# Screening crystals of space group I-4 for a target band gap

The question is which of 11 crystals of space group I-4 has a band gap of 8.4 eV, within 0.2 eV. I calculate the band gap for one candidate at a time with r2SCAN in VASP.

Before starting, I collect the known mean nearest-neighbour distance of each candidate from earlier calculations in a table.

```
candidate,mean nearest-neighbour distance (Å)
GaInAu2S4,2.37
YAlGa2N4,1.97
Na2AlBS4,2.19
ZnBePb2As4,2.41
Cd2SiSnP4,2.37
In2CdTe4,2.82
ZnAgSbO4,1.97
BPO4,1.47
GaInCuAgSe4,2.47
InAsS4,2.23
ScBiO4,1.97
```

I guide the choice by a trend seen in earlier results for crystals of space group I-4: those with a larger mean nearest-neighbour distance mostly have a smaller band gap. For the first candidate, InAsS4, the result is 2.3 eV. Too low. The next candidate has a smaller mean nearest-neighbour distance: BPO4 (1.47 Å). The result is 8.3 eV. BPO4 meets the target of 8.4 eV with 8.3 eV. The search took two runs.